The aim was to identify, among 12 crystals that contain tellurium, a crystal whose band gap equals 0.8 eV to within 0.1 eV. Calculations at the RPBE level were run with Quantum ESPRESSO for one candidate at a time. The geometries used were obtained from a preceding relaxation with PBE.

The following table lists the candidates together with their known mean atomic mass.

| candidate | mean atomic mass (u) |
|---|---|
| Cu2MoSnTe6 (R3) | 110.74 |
| Zn4TeSe2S (I-4) | 72.39 |
| PdTe2 (Pa-3) | 120.54 |
| MgZnTe2O8 (P2) | 39.41 |
| ZnCd2Te3 (Cm) | 112.17 |
| ZnCdTeSe (P3m1) | 96.09 |
| WTeO6 (I4/m) | 50.93 |
| GeSb2Te4 (R-3m) | 118.08 |
| MgTe (wurtzite) | 75.95 |
| SnPbTe2 (R-3m) | 145.28 |
| MnCdTe2 (R-3m) | 105.64 |
| Hf2TeSO10 (Pmc2_1) | 48.33 |

Among crystals that contain tellurium, a higher mean atomic mass has mostly been found together with a smaller band gap in earlier results. The choice of the next candidate is guided by this. Hf2TeSO10 was calculated first, yielding a band gap of 1.7 eV. A result above the target was obtained, so MgTe was selected, having a higher mean atomic mass of 75.95 u. The calculation gave 2.5 eV. Contrary to the rule of thumb, the result for MgTe departed from the target. The mean atomic mass alone is thus insufficient as a guide, and the search was continued. Since the last result was too high, a candidate with a higher mean atomic mass was taken. For SnPbTe2 (145.28 u), 0.5 eV was obtained. Since the last result was too low, a candidate with a lower mean atomic mass was taken. For PdTe2 (120.54 u), 0.0 eV was obtained. For PdTe2, the deviation from the target increased, in contradiction to the rule of thumb. Factors other than the mean atomic mass must contribute, and further candidates were considered. Since the last result was too low, a candidate with a lower mean atomic mass was taken. For ZnCdTeSe (96.09 u), 0.8 eV was obtained. The target of 0.8 eV is thus met within the tolerance, and the search is concluded after five runs.